This search asks which of 13 films with (111) faces reaches an electron affinity of 3.43 eV, within 0.20 eV. The electron affinity is computed for a single candidate at each step, with HSE06 in VASP 6.6.1. We took structures that had already been relaxed with PBEsol.

Earlier work has given us the band gap for all candidates, shown in the following table.

| candidate | crystal structure | film | band gap (eV) |
|---|---|---|---|
| Ge3Br(111) | – | 10 Å, H-capped, Br at the surface | 1.0 |
| Ge4Br(111) | – | 13 Å, H-capped, Br at the surface | 0.9 |
| SrF2(111) | – | 10 Å, F at the surface | 8.2 |
| C(111) | diamond | 4.1 Å, H-capped | 3.9 |
| Li2Se(111) | antifluorite | 17.2 Å | 4.0 |
| Ge3F(111) | – | 10 Å, H-capped, F at the surface | 0.9 |
| Si(111) | diamond | 6.3 Å, H-capped | 2.1 |
| Cs2TiCl6(111) | Fm-3m | 17.6 Å | 3.7 |
| CeO2(111) | fluorite | 6.2 Å | 3.5 |
| Si3Br(111) | – | 9 Å, H-capped, Br at the surface | 1.6 |
| Si3Cl(111) | – | 9 Å, H-capped, Cl at the surface | 1.6 |
| Ag2O(111) | Pn-3m | 8.1 Å | 1.6 |
| Ge3Cl(111) | – | 10 Å, H-capped, Cl at the surface | 1.0 |

For films with (111) faces, earlier results suggest a simple guide: a larger band gap usually comes with a smaller electron affinity. The first candidate is Si3Cl(111), with an electron affinity of 4.56 eV. That is too high, so the next candidate should have a larger band gap: CeO2(111), with 3.5 eV. It gives 3.56 eV. This crystal is the one we were looking for, and the search stops here.